Among 9 crystals of three elements, which one has a density close to 3.940 g/cm³? We accept anything within 0.300 g/cm³. Each run is a PW91 calculation in GPAW 26.7.0. For each candidate, the mean atomic mass is already known. Here it is:

```
candidate,structure,mean atomic mass (u)
TaVC2,P4/mmm,63.98
AgBiS2,R-3m,95.24
Ni2RuGe,Heusler,72.77
Li2AgP,P6_3/mmc,38.18
Zr3TaC4,Pm-3m,62.83
Al2AsP,R3m,39.96
TaNbC2,P4/mmm,74.47
PbSnS2,P4/mmm,97.51
Ti3NbSi4,Pmmm,43.61
```

Here is a rule of thumb for crystals of three elements. When the mean atomic mass is higher, the density is mostly higher, too. Earlier results support this, and we use it to choose.

1. The search begins with TaNbC2. Its density is 11.025 g/cm³.
2. Too high. We move to Li2AgP, whose mean atomic mass is lower at 38.18 u. That gives 4.002 g/cm³.

That result falls inside the tolerance. The search ends here with this crystal, after two runs.